The task is to find, among 10 crystals that contain platinum, one with a transverse speed of sound within 0.010 km/s of 1.506 km/s. Each candidate requires a separate EAM calculation in LAMMPS.

The table lists the mean nearest-neighbour distance of each candidate as obtained in earlier calculations.

```
candidate          mean nearest-neighbour distance (Å)
Co3PdPt2 (P3m1)                                  2.578
AgAu2Pt3 (C2)                                    2.787
CoNiPt2 (Pmmm)                                   2.602
FePt (P4/mmm)                                    2.619
Fe2NiPt (I4/mmm)                                 2.547
Co2NiPt (C2/m)                                   2.511
Fe7CoNi5Pt (P4mm)                                2.513
Fe4Pt (I4/mmm)                                   2.458
Ta2Pt (I4/mcm)                                   2.683
Fe2PdPt (P3m1)                                   2.555
```

For crystals that contain platinum, earlier results indicate that the transverse speed of sound is mostly lower where the mean nearest-neighbour distance is larger. The search uses this as a guide.

1. Starting with Fe2NiPt, the calculated transverse speed of sound is 1.873 km/s.
2. Too high. Next: Ta2Pt, with a larger mean nearest-neighbour distance (2.683 Å). Result: 1.856 km/s.
3. Since the value lies above the target, AgAu2Pt3 is chosen for its larger mean nearest-neighbour distance of 2.787 Å. It yields 1.510 km/s.

This crystal is the one sought, and the search ends after three runs.